# Finding a crystal with a chosen minimum direct gap among crystals of four elements

To find which of 10 crystals of four elements has a minimum direct gap of 2.412 eV within 0.090 eV, candidates are calculated one at a time with LAK in VASP 6.6.1. The calculations start from structures that had already been relaxed with PBEsol.

For each candidate, the mean atomic mass is already known:

```
candidate,structure,mean atomic mass (u)
Na2Ga2Te3Se,Fmm2,81
K2BaSnO4,C2/m,50
Ba3Ti2SnO9,P4/mmm,51
MgZn2CdTe4,Cm,97
MgZnHgTe3,Imm2,112
Ga5SbAs2P2,R3m,68
Li4VInO6,Cm,24
Ba2SrTi3O9,Cmmm,43
Al3Ga2Sb2As3,R3m,69
Cs2AuAsCl6,Fm-3m,75
```

For crystals of four elements, earlier results suggest that the minimum direct gap is mostly smaller where the mean atomic mass is higher. The choice of candidates follows this trend.

The first candidate is Ga5SbAs2P2, with a minimum direct gap of 0.300 eV. That is too low, so a crystal with a lower mean atomic mass comes next: Li4VInO6, whose mean atomic mass is 24 u. It gives 2.922 eV. By a linear estimate from the last two results, the target lies near a mean atomic mass of 33 u. The closest remaining candidate is Ba2SrTi3O9 (43 u), which gives 2.544 eV. A straight line through the last two results puts the target at a mean atomic mass of about 50 u. Among the crystals left, K2BaSnO4 comes nearest, at 50 u, and gives 2.351 eV. Since the value is within the tolerance, this crystal is the answer, and no further crystals need to be checked.